At which share of Ni replaced by Co does the volume per atom of AlNi (CsCl type) reach 11.77 Å³, within 0.02 Å³? This was determined by PBEsol calculations in GPAW 26.7.0. Runs can be carried out at 0, 50, 75 and 100 % and at no other settings.

The first run, at 75 %, gives 11.47 Å³. Being below the target, the first value does not by itself indicate how to proceed, so 100 % is tried next and gives 11.33 Å³. The last two runs, joined by a straight line, point to approximately 21 %. At 0 %, the closest available setting, the value is 11.78 Å³. The result is within the tolerance, so no further runs are needed. The search required three runs in total.